The question: at which biaxial strain in the (001) plane does the mean nearest-neighbour distance of HfSnPb2O6 (P4mm) reach 2.143 Å, within 0.001 Å? Calculations with PET-OMAD-S in UPET 0.3.1 answer it. Runs are available only at -1, -0.5, 0, +0.5 and +1 %.

The starting point is 0 %. There the value is 2.137 Å. At this point the value is too low. A known fact helps here: stretching a crystal usually moves its atoms apart. It points the search toward +0.5 %. The value for +0.5 % is 2.140 Å. Draw a straight line through the last two results. It meets the target near +1.00 %. We run the nearest setting, +1 %, and get 2.144 Å. That result is close enough to the target of 2.143 Å. The search stops here.